The aim here is to find the biaxial strain in the (0001) plane at which the mean nearest-neighbour distance of LiRuN (P6_3mc) reaches 2.0762 Å, within 0.0020 Å. This is done with calculations using PBEsol in VASP 6.6.1. Only a fixed set of settings is available for the runs, namely 0, +0.8, +1.6 and +2.4 %.

A first run is made at 0 %, and it gives 2.0553 Å. Because stretching a crystal usually moves its atoms apart, and the value at this point is too low, it makes sense to move to +1.6 %. This run gave 2.0762 Å. This is within the tolerance of the target, so the search ends here.